At what share of C replaced by Ge does the lattice parameter a of C (diamond) come to 5.5559 Å, within 0.1000 Å? To find out, we ran GFN1-xTB calculations in tblite 0.8.0 at several settings. Because runs can only be done at 0, 37.5, 50, 87.5 and 100 %, the question has to be settled at one of these settings.

A first run at 0 % comes out at 3.5445 Å. The first run used the setting at the very end of the range, and its result came out too low. That leaves only the settings on one side of it, so the next run used 50 %, which gave 4.6316 Å. The linear estimate from the last two runs is about 93 %. The closest setting we can use is 87.5 %, which yields 5.5406 Å. This meets the tolerance, and the search is finished.